The runs below search for the pressure that gives Co3NiSi8 (Cmmm) a volume per atom of 12.256 Å³, allowing 0.040 Å³ either way. They were done with PBEsol in VASP. Within this data set, results can only be looked up at 0, 5, 10 and 15 GPa.

Starting at 0 GPa, the calculation gives 12.564 Å³. The value so far is too high. Since pressure lowers the volume per atom, the next run uses 10 GPa, which gives 11.983 Å³.

The last two runs define a straight line that meets the target at about 5.3 GPa. The nearest setting available is 5 GPa, where the calculation gives 12.254 Å³. The result is within the tolerance, so the search stops here.